We search among 9 films with (11-20) faces for one with an electron affinity of 3.8 eV. A difference of 0.1 eV is allowed. Each candidate is calculated in turn with HSE06 in VASP. Before these calculations, all structures had been relaxed with LDA.

Below is the band gap of each candidate, as found in earlier calculations.

| candidate | crystal structure | film | band gap (eV) |
|---|---|---|---|
| Hg3TeS2(11-20) | P3m1 | 8.5 Å | 1.4 |
| BiSb(11-20) | R3m | 8.8 Å | 0.3 |
| Ga3SbP2(11-20) | P3m1 | 6.0 Å | 0.8 |
| AlGaSbAs(11-20) | P3m1 | 8.3 Å | 1.6 |
| InN(11-20) | wurtzite | 7.0 Å | 1.3 |
| Cd2TeS(11-20) | P3m1 | 8.6 Å | 2.5 |
| YScAlN3(11-20) | P3m1 | 9.5 Å | 2.0 |
| Cd3Te2Se(11-20) | P3m1 | 8.9 Å | 2.3 |
| CdHgSeS(11-20) | P3m1 | 4.2 Å | 2.8 |

The band gap helps us here. In earlier results for films with (11-20) faces, crystals with a larger band gap mostly had a smaller electron affinity. We begin with Ga3SbP2(11-20) and obtain 4.7 eV. This lies above the target. So we move to a larger band gap. AlGaSbAs(11-20) has 1.6 eV and gives 3.8 eV. With this crystal the search is complete.